At which strain along [001] under uniaxial stress does the volume per atom of Zr3Hf3N4 (C2/m) reach 13.99 Å³, within 0.02 Å³? This was determined by PET-OMAD-S calculations in UPET. The setting may take the values -3, -1.5, 0, +1.5 and +3 % and no others.

A first calculation at 0 % gives a value of 13.88 Å³. The result up to this point is too low. Given that stretching a crystal usually gives it more volume, the setting +1.5 % is taken next, and it gives 13.99 Å³. The run at +1.5 %, giving 13.99 Å³, lies within the tolerance, which ends the search after two runs.